Goal: an ionisation energy of 2.14 eV (tolerance 0.20 eV) among 16 films with (11-20) faces that contain oxygen. Method: r2SCAN in GPAW, one candidate per run.

Earlier calculations provide the band gap for all candidates. I list them here.

```
candidate        crystal structure    film  band gap (eV)
BaMgC2O6(11-20)               R-3m   5.0 Å            4.7
La2SO2(11-20)                P-3m1   8.0 Å            2.9
NaCNO(11-20)                   R3m   3.5 Å            5.6
Cs2O(11-20)                   R-3m  12.4 Å            1.1
KIO3(11-20)                    R3m   6.2 Å            3.9
AlInO3(11-20)                  R3m   9.7 Å            1.9
KClO3(11-20)                   R3m  11.4 Å            5.7
MgZnO2(11-20)                P-6m2   5.2 Å            1.8
Al2CO(11-20)                 P-6m2   8.6 Å            2.8
YAlO3(11-20)                  R-3c  10.5 Å            4.8
KNO3(11-20)                    R3m   5.5 Å            3.9
NaSbO3(11-20)                  R-3  10.7 Å            2.8
RbBrO3(11-20)                  R3m   6.1 Å            5.0
ZnCdO2(11-20)                  R3m   6.9 Å            1.1
Al2O3(11-20)                   R3m  10.6 Å            4.2
BaSrO2(11-20)                P-6m2   9.1 Å            1.3
```

For films with (11-20) faces that contain oxygen, earlier results show that a larger band gap mostly goes with a higher ionisation energy, and I choose the next candidate on that basis.

I began with RbBrO3(11-20), whose ionisation energy I calculated as 6.88 eV.

The result is above the target. Next came Cs2O(11-20), with a smaller band gap of 1.1 eV, which gave 2.07 eV.

That matches the target of 2.14 eV within the tolerance, so this is the crystal I was after.